At which pressure does the density of states near the Fermi level of InCo4Bi (P-6m2) reach 1.616 states/eV per atom, to within 0.010 states/eV per atom? Calculations with vdW-DF-cx in VASP can answer that. The atoms sit where a prior relaxation with PBEsol placed them. Runs are possible at 0, 3, 6 and 12 GPa, and at no other settings.

The first run, at 6 GPa, gives 1.517 states/eV per atom.

With the value too low and no direction yet known, the next calculation goes to 3 GPa. It returns 1.617 states/eV per atom.

With that, the target of 1.616 states/eV per atom is met within the tolerance after two runs.